Target: a minimum direct gap of 0.227 eV, within 0.004 eV, for Te4Se5 (P1). Setting varied: biaxial strain in the (100) plane. Method: mBJ in VASP. The crystal structures were relaxed beforehand with PBEsol. The accessible settings are limited to -1.5, 0, +0.75 and +1.5 %.

At 0 %, the first run yields 0.270 eV. This is too high, and a single run does not show which way to go. A second run at +1.5 % gives 0.228 eV. The value falls within the tolerance, and no further runs are needed.